## Searching crystals that contain fluorine for a target band gap

The goal is a band gap of 1.840 eV, within 0.200 eV, among 11 crystals that contain fluorine. Each candidate is calculated in turn, using PBE+D3(BJ) in VASP 6.6.1.

The table below lists the formation energy for each candidate, as known from earlier calculations.

```
candidate  structure  formation energy (eV/atom)
TiMoN2F4        Amm2                      -1.930
MgB2F8         P-3m1                      -3.044
KNaF2           R-3m                      -2.775
AgSbBr2F2     Pmn2_1                      -1.296
MoPF           P-6m2                      -0.582
Sb2AsPF         C2/m                      -0.455
NaLuH2F2         R3m                      -2.034
LuCuCl2F2       P4mm                      -2.326
LiInNF           R3m                      -1.146
TaBi2SbF2      P-6m2                      -0.679
SnAsF           P3m1                      -0.681
```

For crystals that contain fluorine, earlier results mostly pair a higher formation energy with a smaller band gap. Candidates are picked with this in mind. First up is MoPF: 0.000 eV. Too low. Moving to a lower formation energy, we try LiInNF (-1.146 eV/atom) and get 0.897 eV. A linear estimate based on the last two results gives a formation energy of about -1.739 eV/atom. Of the remaining crystals, TiMoN2F4 is closest at -1.930 eV/atom, and its result is 1.735 eV. This crystal is the one sought, so the search ends after three runs.